## The longitudinal speed of sound of crystals of space group P6_3/mmc and the choice of a crystal

Here the search runs over 9 crystals of space group P6_3/mmc. The aim is a longitudinal speed of sound of 4.13 km/s, within 0.10 km/s, and each candidate is calculated separately with PBEsol in VASP 6.6.1. Before any calculation, we have the mean atomic mass of each candidate, as listed below.

| candidate | mean atomic mass (u) |
|---|---|
| BaIn2P2 | 85.8 |
| Cu | 63.5 |
| SrAgP | 75.5 |
| MoC | 54.0 |
| YGaAu | 118.5 |
| YGaO3 | 41.3 |
| NaBeBi | 80.3 |
| Ti3Ga | 53.3 |
| SrIF | 77.8 |

The choice is guided by what earlier results show for crystals of space group P6_3/mmc: a higher mean atomic mass usually comes with a lower longitudinal speed of sound. For MoC, the first candidate, the calculation gives a longitudinal speed of sound of 7.35 km/s. The result lies above the target. We therefore turn to a crystal with a higher mean atomic mass, namely YGaAu (118.5 u), and obtain 4.15 km/s. This crystal satisfies the search, which ends here after two runs.